I tried to identify which of 14 crystals of space group Pm that contain nitrogen has a static permittivity matching 9.21 within 0.20. For this I ran PBE calculations in the unnamed code, one candidate at a time. From earlier calculations, I already knew the minimum direct gap of each candidate. These values are listed here:

```
candidate  minimum direct gap (eV)
Hf5GeN8                      1.352
Si2GeN4                      3.600
Si5GeN8                      4.048
Si4GePbN8                    1.560
SiGe5N8                      2.228
Si4GeSnN8                    2.726
YAlGa2N4                     2.063
ScGa2InN4                    1.452
ScAlGa2N4                    2.611
ZrSi2N4                      2.261
ZnAl6SiN8                    3.784
Al3InN4                      2.010
HfSi4GeN8                    2.832
HfGe5N8                      1.545
```

Among crystals of space group Pm that contain nitrogen, a larger minimum direct gap mostly goes with a lower static permittivity, according to earlier results. This helped me decide which candidate to try. I started with Hf5GeN8, which gave 14.87. The value was too high. I therefore picked Si5GeN8, with a larger minimum direct gap of 4.048 eV, and got 8.51. A straight line through the last two results puts the target at a minimum direct gap of about 3.751 eV. Of the candidates left, ZnAl6SiN8 (3.784 eV) comes nearest, and it gave 9.22. That meets the target of 9.21 within the tolerance, so this is the crystal I wanted, found after three runs.